## Finding the biaxial strain in the (001) plane that gives Cu4O3 (I4_1/amd) the volume per atom we want

The question here is at which biaxial strain in the (001) plane the volume per atom of Cu4O3 (I4_1/amd) reaches 12.317 Å³, within 0.040 Å³. We'll answer it with PBE calculations in VASP. Keep in mind that the choices are -4.5, -3, -1.5 and 0 %. We can't do a run at any other setting.

Our first run is at 0 %, and it comes out at 12.428 Å³.

The value so far is too high, and we know that stretching a crystal usually gives it more volume. That points us to -1.5 %, which gives 12.244 Å³.

The target of 12.317 Å³ lies between the results for -1.5 % and 0 %, which are neighbouring settings, but neither one is within the tolerance. The closer of the two is -1.5 %, at 12.244 Å³. A straight line between the two results would hit the target at about -0.9 %.